## A screen of crystals of three elements by shear modulus

Which of 14 crystals of three elements had a shear modulus of 45 GPa, within 5 GPa? The shear modulus was calculated for one candidate at a time with MACE-MPA-0 in MACE 0.3.16.

Previous calculations supplied the starting point, namely the mean nearest-neighbour distance of each candidate, listed here.

```
candidate             mean nearest-neighbour distance (Å)
MgAs2O6 (Cmmm)                                       1.84
CsAlS2 (Fd-3m)                                       2.73
Ti2Nb3N5 (R-3m)                                      2.16
Ni3PdSi4 (Amm2)                                      2.37
Al5BSb6 (P3m1)                                       2.59
ZrTaSi2 (P4/mmm)                                     2.61
GaNi2As (Pmc2_1)                                     2.37
VPtSi (half-Heusler)                                 2.51
NbSi4C5 (P3m1)                                       1.92
HfGeO4 (P2_1/c)                                      1.94
In3SbP2 (I-4m2)                                      2.65
TaNbN2 (C2)                                          2.22
ScAlN2 (R-3m)                                        2.13
MgCd4S5 (R3m)                                        2.54
```

The choice of candidates drew on a pattern seen earlier in crystals of three elements: where the mean nearest-neighbour distance was larger, the shear modulus was mostly lower.

CsAlS2 was calculated first. Its shear modulus came to 10 GPa.

The value was too low, pointing to a smaller mean nearest-neighbour distance. The next candidate, VPtSi with 2.51 Å, gave 42 GPa.

This was the crystal in question, since its value lay within the tolerance of the target.